The task: find, among 13 crystals of space group P-3m1, a crystal whose Fermi velocity equals 7.6 ×10⁵ m/s to within 0.2 ×10⁵ m/s. PW91 calculations in FLEUR handle one candidate at a time. We take the crystal structures from an earlier relaxation with PBE.

The table below lists the known mean atomic mass of each candidate.

<table>
<tr><th>candidate</th><th>mean atomic mass (u)</th></tr>
<tr><td>SiSn</td><td>73.40</td></tr>
<tr><td>HfRuN2</td><td>76.89</td></tr>
<tr><td>AuRhSn2</td><td>134.32</td></tr>
<tr><td>TiWSe2</td><td>97.41</td></tr>
<tr><td>NiAgSn2</td><td>101.00</td></tr>
<tr><td>FePt2</td><td>148.67</td></tr>
<tr><td>HfVN2</td><td>64.36</td></tr>
<tr><td>AuPtSn2</td><td>157.37</td></tr>
<tr><td>HfTiN2</td><td>63.59</td></tr>
<tr><td>CuAgSn2</td><td>102.21</td></tr>
<tr><td>FePd2</td><td>89.56</td></tr>
<tr><td>WMoN2</td><td>76.95</td></tr>
<tr><td>FeCo2</td><td>57.90</td></tr>
</table>

We let earlier results guide the choice: for crystals of space group P-3m1, the Fermi velocity is mostly higher where the mean atomic mass is higher.

CuAgSn2 comes first. Its Fermi velocity is 10.2 ×10⁵ m/s.

We need a lower mean atomic mass and take HfVN2, with 64.36 u. It returns 3.2 ×10⁵ m/s.

Fitting a straight line to the last two results places the target at a mean atomic mass of about 88.15 u. FePd2, at 89.56 u, is the closest of those left, and its result is 4.3 ×10⁵ m/s.

The result falls short of the target. Next comes NiAgSn2, whose mean atomic mass is higher at 101.00 u, and it yields 7.5 ×10⁵ m/s.

That matches the target 7.6 ×10⁵ m/s within the tolerance, and the search stops at this crystal after four runs.